There are 15 films that contain arsenic to choose from. We want an electron affinity of 4.333 eV, with a tolerance of 0.040 eV. GPAW computes one candidate at a time with PBE. All structures had been relaxed with PBEsol before this step.

The band gap of every candidate is known from earlier calculations. It is shown below.

```
candidate	crystal structure	film	band gap (eV)
Ga2In2AsP2N(11-20)	–	8 Å, N at the surface	1.00
In2AsP(11-20)	P3m1	8.4 Å	1.32
In3SbAsP(100)	Imm2	10.9 Å	0.53
InAs(10-10)	wurtzite	18.7 Å	0.34
Ga3As2P(10-10)	–	10 Å, P at the surface	1.22
Al4GaAs5(100)	Imm2	8.0 Å	1.13
Al2SbAs(11-20)	R3m	10.5 Å	0.48
AlInSbAs(11-20)	R3m	8.6 Å	0.90
In3SbAs2(11-20)	P3m1	6.6 Å	0.36
Zn2AsI(11-20)	P3m1	8.3 Å	1.62
BAsO4(100)	I-4	4.5 Å	2.84
AlIn2Sb2As(11-20)	P3m1	8.9 Å	0.89
Al2InAs3(11-20)	P3m1	8.2 Å	1.14
BeGeAs2(11-20)	P3m1	7.6 Å	0.73
AlGa2AsP2(010)	Cm	3.9 Å	1.88
```

For films that contain arsenic, band gaps and electron affinities mostly move in opposite directions in earlier results. So a larger band gap points to a smaller electron affinity. The choice follows this rule.

1. First candidate: Al2InAs3(11-20), with an electron affinity of 4.073 eV.
2. The result lies below the target. So we move to a smaller band gap. In3SbAsP(100), with 0.53 eV, gives 4.103 eV.
3. This is too low. So a crystal with a smaller band gap comes next. That is InAs(10-10), with a band gap of 0.34 eV. It gives 4.472 eV.
4. A straight line through the last two results puts the target at a band gap of about 0.41 eV. Among those left, In3SbAs2(11-20) comes nearest, at 0.36 eV. It gives 4.323 eV.

The result meets 4.333 eV. So this crystal is the answer.